## Hf2TiVO8 (Cm): biaxial strain in the (100) plane required for a given density

This search determined the biaxial strain in the (100) plane at which the density of Hf2TiVO8 (Cm) equalled 6.383 g/cm³ within 0.010 g/cm³, using PBEsol in the unnamed code. Calculations could be carried out only at -2, -1, 0, +1 and +2 %.

The search began at 0 %, where the calculation gave 6.250 g/cm³. It was known that stretching a crystal usually lowers its density. As the value was too low, -2 % was chosen next, and it gave 6.383 g/cm³. This was within the tolerance, and the search ended.